This workflow searches for the biaxial strain in the (001) plane that brings the minimum direct gap of ZrSi2SnO8 (Immm) to 2.8 eV (tolerance 0.1 eV). Each run is a PW91 calculation in Quantum ESPRESSO 7.5. Structural relaxation was carried out separately, using PBEsol, before the properties were calculated. Runs are possible at -4.5, -3, -1.5 and 0 % and at no other setting.

A first calculation at 0 % returns 2.5 eV.

With the first run at the limit of the range giving too low a value, the remaining settings all lie on one side of it. Of these, -1.5 % is taken next. The result is 2.8 eV. That is within the tolerance of the target value, and no further runs are needed.